## Finding the right strain along [001] under uniaxial stress for a chosen minimum direct gap in LuYSi2O7 (C2)

At which strain along [001] under uniaxial stress does the minimum direct gap of LuYSi2O7 (C2) reach 5.42 eV, within 0.01 eV? Calculations with r2SCAN in VASP can answer this. Runs were possible at a fixed set of settings only. These were -1.6, -0.8, 0, +0.8 and +1.6 %.

We start at -1.6 %. The result is 5.29 eV. With 0 %, the value is 5.36 eV. This setting comes next because the first run, at one end of the range, gave a value that was too low. Only one side was left to try. A straight line through the last two runs hits the target at about +1.37 %. The nearest available setting is +1.6 %. It gives 5.41 eV. That meets the target of 5.42 eV, so the search is over.

For reference, the table shows each run from the search above, in the order they were made.

```
strain (%)  minimum direct gap (eV)
-1.6                           5.29
0                              5.36
1.6                            5.41
```